## The biaxial strain in its plane at which WMoTe4 (single layer) reaches a chosen mean nearest-neighbour distance

For WMoTe4 (single layer), the mean nearest-neighbour distance is to be brought to 2.7321 Å, within 0.0007 Å, by choosing the biaxial strain in its plane. Calculations with optB86b-vdW in VASP at different settings settle the question. Calculations are available only at 0, +0.5, +1 and +2 %, so the answer has to be chosen from among these settings.

We begin at 0 % and obtain 2.7288 Å. As the value we have is too low, we use the fact that stretching a crystal usually moves its atoms apart to decide where to go next. This points to +1 %, for which the calculation gives 2.7353 Å. The linear estimate from the last two runs is about +0.51 %, so the next run is at the nearest available setting, +0.5 %. It gives 2.7320 Å. This meets the target of 2.7321 Å within the tolerance, which ends the search.